### Crystals of four elements: selection by mean nearest-neighbour distance

A search was made among 11 crystals of four elements for a mean nearest-neighbour distance of 2.602 Å, within 0.030 Å, with each candidate calculated in turn using SevenNet-0 in SevenNet.

Values of the mean atomic mass, already known for every candidate, are given in the table below.

\begin{tabular}{lrr}
\hline
candidate & structure & mean atomic mass (u) \\
\hline
Mg2Zn2SeS3 & P3m1 & 44.3 \\
ZrHf2Ta3Sb2 & Pm & 154.3 \\
HfTi2SiO8 & Pmmm & 35.9 \\
LiMg2Co3O8 & R3m & 25.7 \\
Mn6PtRuN2 & P4/mmm & 65.4 \\
Cu4SiGeO8 & I-4m2 & 34.5 \\
Hf2InAgO6 & I-42m & 67.6 \\
Si4GeSnC4 & R3m & 35.2 \\
Sr2ZrHfS6 & P-3m1 & 63.7 \\
Ti2CoRuSb2 & R3m & 83.2 \\
Ca2TiSbO6 & P4/mmm & 34.6 \\
\hline
\end{tabular}

Earlier work on crystals of four elements had shown a general tendency for a higher mean atomic mass to accompany a larger mean nearest-neighbour distance, and the search followed this tendency.

The first calculation, for Si4GeSnC4, yielded 1.970 Å. As the value fell short of the target, the next candidate was Ti2CoRuSb2, whose mean atomic mass was higher at 83.2 u. The result was 2.586 Å. This crystal satisfied the requirement of 2.602 Å, and the search closed after two runs.